**Controlling the volume per atom of Si2GeO6 (C2) with the strain along [001] under uniaxial stress: a worked exercise**

The volume per atom of Si2GeO6 (C2) depends on the strain along [001] under uniaxial stress. We look for the strain along [001] under uniaxial stress at which it equals 13.16 Å³, within 0.01 Å³. All runs use PBEsol in GPAW. Only the settings -1.2, 0, +1.2 and +2.4 % are available for the calculations.

The first run is at 0 %. It gives 13.07 Å³.

The value so far is too low. We know that stretching a crystal usually gives it more volume. This tells us which side to search. The next setting is +1.2 %, and it gives 13.16 Å³.

That is close enough to 13.16 Å³. No further run is needed.